This search aims to find the biaxial strain in the (110) plane at which BaSrTi2O6 (P4/mmm) attains a minimum direct gap of 1.91 eV, to within 0.01 eV, using PBEsol calculations in CP2K. The crystal structures used here had been relaxed beforehand with a different method, r2SCAN. Because the runs could be performed only at -1.5, -1, -0.5 and 0 %, the search for the wanted value is restricted to these settings.

The search opens with a run at 0 %, which gives 2.00 eV.

With the first run at a limit of the range and its value too high, the search could move in one direction only. It turned next to -1 %, and the result was 1.94 eV.

Following a linear estimate of about -1.50 % from the last two runs, we take the closest available setting, -1.5 %, which gives 1.91 eV.

The value is therefore acceptable, and the search concludes after three runs in total.